# Finding the biaxial strain in the (001) plane that gives C (diamond) the wanted minimum direct gap

At what biaxial strain in the (001) plane does C (diamond) reach a minimum direct gap of 5.804 eV, within 0.010 eV? To find out, I run calculations with r2SCAN in Quantum ESPRESSO. Before these calculations, all structures were relaxed with PBEsol. For reference, the settings that can be run are -3, -2, -1 and 0 %. Values in between cannot be computed directly.

At 0 % the result is 5.874 eV. The value from the first run, taken at an end of the range, was too high. The settings left to try all lie on the same side of it. Of these, −2 % is next, with a result of 5.721 eV. Linearly, the last two runs point to about −0.9 %. The run at −1 %, as close as the settings allow, gives 5.799 eV. With this result inside the tolerance, the search is complete after three runs.